At which strain along [001] under uniaxial stress does the mean nearest-neighbour distance of TiAl6Mo (P4/mmm) reach 2.6926 Å, within 0.0006 Å? This is answered with PBE calculations in VASP. The available settings are -1, 0, +1 and +2 %. Runs at other values are not possible.

We start at 0 % and obtain 2.6968 Å. That is higher than wanted, but from one run the direction is unclear. A run at −1 % gives 2.7013 Å. From the last two results, a straight line meets the target at roughly +0.9 %. The run at +1 %, the closest available, gives 2.6925 Å. That is close enough to the target 2.6926 Å, and the search ends after three runs.